This search covers 9 crystals of space group P4/mmm. The goal is a linear thermal expansion coefficient at 300 K of 9.20 ×10⁻⁶/K, within 0.60 ×10⁻⁶/K. Candidates are calculated one at a time with PBEsol in Quantum ESPRESSO 7.5.

The table below lists the shear modulus of each candidate from earlier calculations.

| candidate | shear modulus (GPa) |
|---|---|
| PtIr | 141.8 |
| SrCaF4 | 37.0 |
| AgAu | 35.4 |
| Li4SeS | 30.0 |
| CaPbTe2 | 23.8 |
| ZrTiN2 | 173.2 |
| VPt | 159.1 |
| Al2RhIr | 103.5 |
| Y2PS | 65.8 |

Among crystals of space group P4/mmm, a higher shear modulus mostly goes with a smaller linear thermal expansion coefficient at 300 K. This is known from earlier results. It guides the choice of candidates. VPt is calculated first. Its linear thermal expansion coefficient at 300 K is 7.81 ×10⁻⁶/K. We are below the target. Next is PtIr, with a lower shear modulus of 141.8 GPa. Its result is 7.14 ×10⁻⁶/K. Here the rule of thumb does not hold. The result for PtIr went the wrong way. The shear modulus is not the only thing that counts. We try further candidates. We are below the target. Next is Y2PS, with a lower shear modulus of 65.8 GPa. Its result is 9.60 ×10⁻⁶/K. This is the crystal we were looking for. The search stops here.